The question here is which pressure sets the band gap of Zn3HgS4 (Pm) to 3.05 eV, within 0.01 eV, and we answer it with PBE0@PBE calculations in GPAW. The calculations start from crystal structures relaxed with PBEsol. Only the settings 0, 1.5, 3, 4.5 and 6 GPa are open to calculation.

We start at 0 GPa and obtain 2.98 eV.

A first result below the target at the outermost setting leaves only one direction open. The search therefore turns to 3 GPa and finds 3.10 eV.

A straight line through the two latest results crosses the target near 1.7 GPa. We therefore calculate at 1.5 GPa, the nearest setting, and get 3.04 eV.

This is close enough to the target of 3.05 eV, which ends the search after three runs.

For reference, the table below collects every run from the preceding paragraphs in chronological order.

| pressure (GPa) | band gap (eV) |
|---|---|
| 0 | 2.98 |
| 3 | 3.10 |
| 1.5 | 3.04 |